Candidates from point defects in crystals that contain titanium for a given defect formation energy

Question: which of 13 point defects in crystals that contain titanium has a defect formation energy of 5.409 eV, within 0.300 eV? The defect formation energy is calculated for one candidate at a time, with PBE in CP2K. The table below gives the maximum shift of a host atom of the candidates as found in earlier calculations.

| candidate | crystal structure | defect | max. shift of a host atom (Å) |
|---|---|---|---|
| TiIrO4 | Cmmm | O vacancy (next to 2 Ir and 1 Ti), cell of 23 atoms | 0.088 |
| TiSeS | – | S-on-Se antisite, sheet, cell of 36 atoms | 0.032 |
| HfTi3O8 | Pm | O vacancy (site 6 of 8), cell of 23 atoms | 0.533 |
| Ti3MoN2 | Imm2 | B interstitial, −3% biaxial strain in the (001) plane, cell of 31 atoms | 0.113 |
| TiNb2Al9 | C2/m | C interstitial, cell of 37 atoms | 0.100 |
| Ba2TiTaO6 | P4/mmm | Ta interstitial, cell of 31 atoms | 0.430 |
| ZrTiPb2O6 | Pmm2 | O vacancy (next to 2 Ti), cell of 29 atoms | 0.274 |
| HfTiPb2O6 | Pmm2 | Hf-on-Ti antisite, cell of 40 atoms | 0.101 |
| Cs4TiGeCl12 | R-3m | O interstitial, cell of 37 atoms | 1.086 |
| TiTa2Si4Ge2 | C2 | Ti-on-Si antisite (next to 5 Si, 2 Ta and 3 Ti), cell of 27 atoms | 0.124 |
| Hf3TiO8 | I-42m | Ti-on-Hf antisite (8-fold site), cell of 24 atoms | 0.080 |
| TiO2 | Pbcn | Ti vacancy, cell of 23 atoms | 0.327 |
| ZrTi2GeO8 | Pm | Ge-on-Ti antisite (site 2 of 2), cell of 24 atoms | 0.138 |

Among point defects in crystals that contain titanium, a larger maximum shift of a host atom mostly goes with a higher defect formation energy, according to earlier results. The choice follows this.

1. Starting with the Ge-on-Ti antisite in ZrTi2GeO8, the defect formation energy comes out at 4.894 eV.
2. The result lies below the target. The next candidate therefore has a larger maximum shift of a host atom: the O vacancy in ZrTiPb2O6, at 0.274 Å, which gives 4.254 eV.
3. The O vacancy in ZrTiPb2O6 does not fit the trend and moves the value away from the target. The maximum shift of a host atom cannot be the whole story. To bring the value up, the Ta interstitial in Ba2TiTaO6 is chosen (maximum shift of a host atom 0.430 Å, larger). Result: 9.169 eV.
4. Drawing a straight line through the two latest points gives a maximum shift of a host atom of roughly 0.311 Å. The Ti vacancy in TiO2, with 0.327 Å, is nearest and yields 5.580 eV.

This crystal fits the target, and the search ends after four runs.